Finding a target shear modulus among crystals that contain cobalt

We look among 10 crystals that contain cobalt for one with a shear modulus of 10.4 GPa, within 0.4 GPa. The shear modulus is calculated with rVV10 in the unnamed code, one candidate after another. The table below lists the volume per atom of each candidate, as known from earlier calculations.

```
candidate,volume per atom (Å³)
CdCoSe2 (P-4m2),24.3
CoCl2 (C2/m),20.7
TiCoCl6 (R3),22.8
Ga2CoS4 (P-3m1),19.7
CoCl2 (CdI2 type),20.7
ZnCoSe2 (P-4m2),21.7
CrCoCuS4 (P222),20.1
CoCuSe2 (P-4m2),19.7
CoCuH4O4 (P-1),8.3
CrCo2S4 (P-42m),19.0
```

We know from earlier results that, within crystals that contain cobalt, a larger volume per atom usually comes with a lower shear modulus, and we let this guide the choice.

Our first calculation is for ZnCoSe2, and the result is 13.5 GPa. Since the value is too high, we choose CdCoSe2, which has a larger volume per atom of 24.3 Å³. The calculation yields 10.5 GPa. This crystal therefore meets the target of 10.4 GPa within the tolerance, and the search ends after two runs.